The task is to find the pressure at which Zr2Ni (I4/mcm) has a density of 7.34 g/cm³, within 0.02 g/cm³. The calculations are carried out with PBE in CP2K. Calculations can only be run at the following settings: 0, 1.5, 3 and 6 GPa.

We start at 0 GPa, which gives 7.25 g/cm³. At this stage the value is too low. We know that pressure raises the density, so we move to 3 GPa and obtain 7.43 g/cm³.

A straight line through the last two runs reaches the target at about 1.5 GPa. The nearest available setting is 1.5 GPa, which gives 7.34 g/cm³. As this falls within the tolerance, we stop the search, having made three runs in total.